Using LAMMPS with EAM, the maximum zone-centre phonon frequency without LO shift is calculated for one of 12 crystals of two elements after another, until one comes within 6.00 cm⁻¹ of 267.03 cm⁻¹.

Earlier calculations already give the volume per atom for every candidate, as listed here.

```
candidate    structure  volume per atom (Å³)
W2Mo              Fmmm                 15.84
CoPd           WC type                 13.19
Pt5Mo            P-62m                 15.36
Co3Pd4            C2/m                 13.39
Al5Cu             C2/m                 15.89
Au2Pb      cubic Laves                 21.09
NiPd            P4/nmm                 13.03
Fe7W             Im-3m                 12.09
Co3Cu            P-6m2                 11.29
Zr2Ti3              Cm                 19.77
Pd5Pt3            Cmm2                 14.67
TaW6            I4/mmm                 16.09
```

As a guide, earlier results show that crystals of two elements with a larger volume per atom mostly have a lower maximum zone-centre phonon frequency without LO shift.

1. The first candidate is TaW6, and its maximum zone-centre phonon frequency without LO shift comes out as 193.89 cm⁻¹.
2. Since the result is below the target, a crystal with a smaller volume per atom comes next. Fe7W, at 12.09 Å³, gives 324.38 cm⁻¹.
3. A straight line through the last two results puts the target at a volume per atom of about 13.85 Å³. Of the candidates left, Co3Pd4 comes nearest, at 13.39 Å³, and gives 244.55 cm⁻¹.
4. A linear estimate from the last two results points to a volume per atom of about 13.02 Å³. NiPd, at 13.03 Å³, is the nearest of those left, and its result is 265.09 cm⁻¹.

So this is the crystal in question, and the search stops after four runs.